I ask which of 10 films with (100) faces has a band gap of 2.95 eV, within 0.10 eV, and calculate the band gap for one candidate at a time with PBE in the unnamed plane-wave code. From earlier calculations, the candidates have the mean nearest-neighbour distances shown here.

```
candidate     crystal structure                    film  mean nearest-neighbour distance (Å)
IrO2(100)                rutile                  11.3 Å                                 1.97
Ti2SeS(100)                Imm2                   5.0 Å                                 2.47
Ti2N(100)                rutile                   5.0 Å                                 2.02
ZrSO(100)                P4/nmm                  19.9 Å                                 2.34
NiPt(100)                     –  9 Å, Pt at the surface                                 2.60
Al3AsN2(100)               Imm2                   8.2 Å                                 1.97
TiSiO4(100)                Cmmm                   9.4 Å                                 1.79
GdScO3(100)                Pnma                  11.5 Å                                 2.10
Hf4CdPd(100)               C2/m                  11.8 Å                                 2.94
SnSiO4(100)                 I-4                   7.9 Å                                 1.69
```

Among films with (100) faces, a larger mean nearest-neighbour distance has mostly gone with a smaller band gap in earlier results. I let this guide which candidate to try. For NiPt(100), the first candidate, the result is 0.00 eV. Since the result lies below the target, I choose a candidate with a smaller mean nearest-neighbour distance. It is SnSiO4(100) (1.69 Å), and the result is 2.99 eV. This is the crystal I was looking for.